An elastic constant C12 of 83.03 GPa, within 3.00 GPa, is the target. The 8 candidates are crystals of space group P4/mmm, and each is calculated individually with SevenNet-l3i5+D3(BJ) in SevenNet 0.13.0.

Earlier calculations give the volume per atom of every candidate. These values are collected in the table below.

| candidate | volume per atom (Å³) |
|---|---|
| K2CdI2F2 | 30.150 |
| Sr2ScNbO6 | 13.534 |
| CsRbCl2 | 33.097 |
| Ca2TaAlO6 | 11.652 |
| CsRbF2 | 22.170 |
| NaSn2BiO6 | 13.269 |
| Sr2NbAlO6 | 12.260 |
| KNaTa2O6 | 12.674 |

Among crystals of space group P4/mmm, a larger volume per atom mostly goes with a lower elastic constant C12, as earlier results show. The search uses this to choose the next candidate.

1. The first candidate is Ca2TaAlO6. Its elastic constant C12 comes out as 99.36 GPa.
2. Since the result lies above the target, a crystal with a larger volume per atom is taken next: Sr2ScNbO6, at 13.534 Å³, which gives 77.96 GPa.
3. Line through the last two results: volume per atom ≈ 13.088 Å³. Nearest candidate left is NaSn2BiO6 at 13.269 Å³. It gives 82.61 GPa.

With this result, the target of 83.03 GPa is met within the tolerance. The crystal sought has thus been found.